Finding a crystal with a set density of states near the Fermi level among crystals that contain cobalt

The question is which of 12 crystals that contain cobalt reaches a density of states near the Fermi level of 1.28 states/eV per atom, within 0.04 states/eV per atom. We answer it by calculating one candidate after the other with PBE in Quantum ESPRESSO.

For each candidate, the table lists the mean nearest-neighbour distance from earlier calculations.

```
candidate                  mean nearest-neighbour distance (Å)
MgCo3C (Pm-3m)                                           2.039
TiCoCu2 (Pmmm)                                           2.406
CoAgRu2 (Pmmm)                                           2.527
Co2NiIr (P2_1/m)                                         2.495
SrCoO3 (cubic perovskite)                                2.074
FeCoB2 (Pmn2_1)                                          1.957
Al3CoN (R3m)                                             1.901
CoNi2Pt (R3m)                                            2.511
CoNiPt (Imm2)                                            2.568
CoNiPtSi6 (Imm2)                                         2.348
Co3PdSi3Ge (R3)                                          2.358
CoNi2Cu2 (I4/mmm)                                        2.479
```

A useful guide comes from earlier results for crystals that contain cobalt. Those with a larger mean nearest-neighbour distance mostly have a higher density of states near the Fermi level, so we pick candidates with this in mind.

Starting with CoAgRu2, we obtain 1.43 states/eV per atom. Since we are above the target, we choose a crystal with a smaller mean nearest-neighbour distance. TiCoCu2, at 2.406 Å, gives 0.64 states/eV per atom. The last two results, joined by a straight line, reach the target at a mean nearest-neighbour distance of roughly 2.504 Å. CoNi2Pt, with 2.511 Å, is the nearest candidate left, and its result is 1.30 states/eV per atom. That is close enough to the target of 1.28 states/eV per atom, so this crystal is our answer.